### Biaxial strain in the (0001) plane as a handle on the minimum direct gap of Ag3SbS3 (R3c)

We look for the biaxial strain in the (0001) plane that gives Ag3SbS3 (R3c) a minimum direct gap of 0.98 eV, within 0.01 eV, using PW91 calculations in SIESTA. Structures were not relaxed with the method used here but earlier, with PBEsol. For this exercise, the available settings are limited to -2.4, -1.6, -0.8 and 0 %.

A first calculation at -2.4 % yields 0.90 eV.

Since the starting setting was an extreme one and its result came out too low, the search can only move in one direction. Trying -1.6 % gives 0.95 eV.

Drawing a straight line through the last two results gives an estimate of about -1.12 %. We run at -0.8 %, the nearest available setting, and get 1.00 eV.

Between the neighbouring settings -1.6 % and -0.8 %, the results bracket 0.98 eV, yet both miss the tolerance. Of the two, -0.8 % comes closest with 1.00 eV. Interpolating linearly, the target would be reached near -1.12 %.